Using PBEsol in GPAW 26.7.0, we calculate the transverse speed of sound of 12 crystals of space group Pm-3m one by one until one reaches 2.390 km/s within 0.070 km/s. The table lists the mean nearest-neighbour distance of each candidate as obtained in earlier calculations.

```
candidate  mean nearest-neighbour distance (Å)
Ba4TeSe3                                  3.34
Hf3InN4                                   2.28
Fe3GeC                                    2.01
Ba3SnO                                    2.93
Ba3PbS4                                   3.13
Sr3BiP                                    3.09
Na4BrCl3                                  2.84
LuTi3H8                                   1.93
Ba3GeS4                                   3.09
Y4Bi3As                                   3.06
Ca3SnO                                    2.59
Sc4AsP3                                   2.65
```

In earlier results for crystals of space group Pm-3m, the transverse speed of sound is mostly lower where the mean nearest-neighbour distance is larger. This is used to pick candidates.

1. The first candidate is Ba3PbS4, with a transverse speed of sound of 2.258 km/s.
2. Since the value is too low, we pick Y4Bi3As, whose mean nearest-neighbour distance is smaller at 3.06 Å. The result is 2.238 km/s.
3. The result for Y4Bi3As runs against the rule of thumb, showing that mean nearest-neighbour distance is not the only factor. We continue. Since the value is too low, we pick Na4BrCl3, whose mean nearest-neighbour distance is smaller at 2.84 Å. The result is 2.403 km/s.

That matches the target of 2.390 km/s, so this crystal is the one sought. The search ends after three runs.